### Search for the strain along [0001] under uniaxial stress that yields a target mean nearest-neighbour distance in B2PN (P3m1)

A target mean nearest-neighbour distance of 1.7127 Å for B2PN (P3m1), within 0.0010 Å, is approached by varying the strain along [0001] under uniaxial stress, with each run computed using r2SCAN in VASP. Only the settings 0, +1, +2 and +3 % were accessible to the calculations.

An initial run at 0 % yields 1.6969 Å.

+1 % was tried next, because the value so far was too low and stretching a crystal usually moves its atoms apart. It gave 1.7034 Å.

Linear estimation based on the last two runs gives a setting of about +2.4 %. The run at +2 %, the closest available, results in 1.7101 Å.

The previous step brought the value closer to the target without reaching it. Continuing to +3 % gives 1.7168 Å.

No setting meets the tolerance. The neighbouring settings +2 % and +3 % give results either side of the target of 1.7127 Å, but neither lies close enough. The nearer is +2 %, with 1.7101 Å, and a straight line between the two results reaches 1.7127 Å at about +2.4 %.

The calculations described above are collected below, ordered as they were performed.

```
strain (%),mean nearest-neighbour distance (Å)
0,1.6969
1,1.7034
2,1.7101
3,1.7168
```